## In-plane stress of Nb2CN (R-3m) as a function of biaxial strain in the (10-10) plane

The target is an in-plane stress of -2.18 GPa for Nb2CN (R-3m), with a tolerance of 0.40 GPa. The setting varied is biaxial strain in the (10-10) plane, and each point is calculated with SevenNet-0 in SevenNet 0.13.0. No settings other than -1, -0.5, +0.5 and +1 % can be run.

At +0.5 %, the first calculation yields 1.91 GPa.

The search moves to -1 %, because the value is too high and more stretching needs more tensile stress. The result there is -3.97 GPa.

A linear estimate from the last two points gives about -0.54 %. The closest setting available, -0.5 %, gives -2.01 GPa.

With the result this close to -2.18 GPa, within the tolerance, no further runs are needed. The search took three runs.